# Matching a target minimum direct gap within a set of crystals that contain boron

Search among 12 crystals that contain boron for a minimum direct gap of 10.5 eV, within 0.4 eV. Method: G0W0@PBE in VASP 6.6.1, one candidate per run. Geometry relaxation was done separately, with LDA. Known mean atomic mass for all candidates:

| candidate | structure | mean atomic mass (u) |
|---|---|---|
| BN | wurtzite | 12.41 |
| BN | zinc blende | 12.41 |
| GaB2PN2 | P3m1 | 25.06 |
| BP | zinc blende | 20.89 |
| Sc3BN4 | P3m1 | 25.21 |
| AlBN2 | P3m1 | 16.45 |
| BSb | zinc blende | 66.28 |
| In3BN4 | P3m1 | 51.41 |
| Al3BN4 | P3m1 | 18.47 |
| In3BN4 | Cm | 51.41 |
| BAs | zinc blende | 42.87 |
| AlB3P4 | P-43m | 22.91 |

Earlier results for crystals that contain boron show that those with a higher mean atomic mass mostly have a smaller minimum direct gap. This guides the choice of candidates. The first candidate is Sc3BN4, with a minimum direct gap of 3.3 eV. Below target. BN (wurtzite), whose mean atomic mass is lower at 12.41 u, gives 10.3 eV. This crystal matches the target of 10.5 eV. The search ends after two runs.